The question is which of 13 crystals of three elements has a shear modulus of 113.00 GPa to within 6.00 GPa. The shear modulus is obtained candidate by candidate from PET-MAD-S 1.6 calculations in UPET 0.3.1.

For reference, the table lists the volume per atom of each candidate, taken from earlier calculations.

```json
[
  {"candidate": "Hf4C3N (Pm-3m)", "volume per atom (Å³)": 12.262},
  {"candidate": "Hf3Si3N8 (R-3m)", "volume per atom (Å³)": 10.734},
  {"candidate": "Zr2CN (Pmmm)", "volume per atom (Å³)": 12.651},
  {"candidate": "Ta2MoN3 (P-6m2)", "volume per atom (Å³)": 10.549},
  {"candidate": "Ga3Bi2P (Imm2)", "volume per atom (Å³)": 27.629},
  {"candidate": "Ti3Cu4W (I4mm)", "volume per atom (Å³)": 13.962},
  {"candidate": "Ca3La3Sn2 (Pmmm)", "volume per atom (Å³)": 31.819},
  {"candidate": "BaSrF4 (Pmn2_1)", "volume per atom (Å³)": 16.380},
  {"candidate": "Cs2Pt3S4 (Fmmm)", "volume per atom (Å³)": 27.561},
  {"candidate": "Hf3Ti4N7 (R-3m)", "volume per atom (Å³)": 10.444},
  {"candidate": "AlIn5P6 (P3m1)", "volume per atom (Å³)": 24.817},
  {"candidate": "Si5Ge3Sn2 (Imm2)", "volume per atom (Å³)": 23.628},
  {"candidate": "AlPtMo6 (P-4m2)", "volume per atom (Å³)": 15.341}
]
```

Within crystals of three elements, those with a larger volume per atom have in earlier results mostly shown a lower shear modulus, so the volume per atom serves as a guide when choosing among the candidates.

1. We start with Ga3Bi2P and obtain a shear modulus of 30.30 GPa.
2. The value is too low. A smaller volume per atom should help, so we take BaSrF4, whose volume per atom is 16.380 Å³, and obtain 23.16 GPa.
3. The result for BaSrF4 moved away from the target, against the rule of thumb, so the volume per atom is not all that counts. The search continues nonetheless. Since the result is below the target, we turn to a crystal with a smaller volume per atom, namely Hf3Ti4N7 (10.444 Å³). It gives 144.64 GPa.
4. A linear estimate based on the last two results gives a volume per atom of about 11.990 Å³, and Hf4C3N, with 12.262 Å³, is closest among the remaining candidates. Its result is 177.08 GPa.
5. This goes against the rule of thumb, since Hf4C3N lands further from the target. Other things than the volume per atom matter too, and the search carries on. Since the result is above the target, we turn to a crystal with a larger volume per atom, namely AlPtMo6 (15.341 Å³). It gives 114.83 GPa.

This crystal satisfies the target of 113.00 GPa, which ends the search.